We searched for the biaxial strain in the (001) plane that gave Si2GeO6 (C2) a strain normal to the plane of -0.15 %, within 0.04 %. The calculations used rigid-ion Morse in LAMMPS 22 Jul 2025. We could run the calculations at -2.4, -1.2, +1.2 and +2.4 % and at no other settings.

A first run at +2.4 % came out at -0.28 %.

We had a value that was too low. The physics was clear: a crystal that is stretched in a plane usually gets thinner across it. So -1.2 % came next. Its result was 0.21 %.

A straight line through the last two runs reached the target at about +1.4 %. The nearest available setting was +1.2 %. It gave -0.15 %.

That fell within the tolerance. No further run was needed.